The biaxial strain in the (11-20) plane at which BP (wurtzite) reaches a chosen Young's modulus

The task is to find the biaxial strain in the (11-20) plane at which the Young's modulus of BP (wurtzite) reaches 339.0 GPa, within 2.0 GPa. We answer it with PBEsol calculations in Quantum ESPRESSO. Calculations are available only at 0, +0.8, +1.6 and +2.4 %, so the answer has to be chosen from among these settings.

The first run, at +1.6 %, gives 351.1 GPa. That lies above the target. To learn which way to move, we add a run at +0.8 %, which gives 361.6 GPa. The linear estimate from the last two runs is about +2.52 %, so the next run is at the nearest available setting, +2.4 %. It gives 340.2 GPa. This is within the tolerance, so the search ends here after three runs.